Using PBE in the unnamed plane-wave code, we calculate the mean nearest-neighbour distance of 12 crystals of four elements one by one until we find a value within 0.0200 Å of 2.3371 Å.

The mean atomic mass is already known for every candidate and is listed below.

```
candidate   structure  mean atomic mass (u)
Al2SnPbO6      P4/mmm                  47.6
GaB5Sb5As          Cm                  67.3
Al2In2AsP3       Pmm2                  56.4
MgCu2SiSe4      P-3m1                  61.9
Zr3Ru2WSi3       Amm2                  82.7
Co2PtRuSi8       Pmm2                  53.2
TiZn2Ni2Au       P4mm                  82.2
PtSiSnC          P3m1                  88.5
NdAl4AuGe2       R-3m                  74.3
La2YScO6           Pm                  50.8
ZrHfCN             Pm                  73.9
GaIn2SbAs2       Imm2                  95.2
```

Earlier results for crystals of four elements show that those with a higher mean atomic mass mostly have a larger mean nearest-neighbour distance. We use this to guide the choice of the next candidate. We start with NdAl4AuGe2. It gives 2.6556 Å. That is above the target, so the next candidate should have a lower mean atomic mass: La2YScO6, whose mean atomic mass is 50.8 u. It gives 2.1546 Å. A straight line through the last two results suggests a mean atomic mass near 59.4 u. MgCu2SiSe4, at 61.9 u, is the nearest remaining candidate and yields 2.3446 Å. This is close enough to the target, and the search among the candidates ends here after three runs.